We ask at which strain along [100] under uniaxial stress the volume per atom of CoCu2Mo (Amm2) reaches 12.64 Å³, within 0.01 Å³. SevenNet-0 calculations in SevenNet answer this. Calculations are available only at 0, +1, +2 and +3 %.

A first run at 0 % yields 12.58 Å³.

Because stretching a crystal usually gives it more volume, a result that is too low points to +1 %. That setting gives 12.64 Å³. The result lies within the tolerance. The search ends after two runs.